# Determination of the biaxial strain in its plane at which TaWMoS6 (single layer) attains a target maximum zone-centre phonon frequency without LO shift

The question addressed was at which biaxial strain in its plane the maximum zone-centre phonon frequency without LO shift of TaWMoS6 (single layer) attains 435.1 cm⁻¹, within 1.0 cm⁻¹. It was answered by PET-OMAD-S calculations performed with UPET 0.3.1. No runs can be carried out except at -1.2, 0, +1.2 and +2.4 %.

The starting point was +2.4 %, for which 420.3 cm⁻¹ was found. A value below the target was obtained in the first run, which used a setting at one end of the range. The search is therefore continued on the one remaining side, with 0 %. The result is 434.4 cm⁻¹. The target of 435.1 cm⁻¹ is thus met within the tolerance, and the search is ended after two runs.